Choice of share of Ba replaced by Ca for a required lattice parameter a in Ba3SrNb2O9 (P-3m1)

The lattice parameter a of Ba3SrNb2O9 (P-3m1) depends on the share of Ba replaced by Ca. Target: 5.78 Å, tolerance 0.01 Å. Each run is an HSE06 calculation in the unnamed code. We can run at 0, 33.3, 66.7 and 100 % and at no other setting.

Start at 100 %. Result: 5.66 Å. The first run used a setting at the end of the range. Its result was too low. Only settings on one side remain. The next run uses 33.3 %. It gives 5.83 Å.

A linear estimate puts the target near 53 %. The run at 66.7 %, the nearest available, gives 5.78 Å. The target was 5.78 Å. This result is within the tolerance, so the search stops.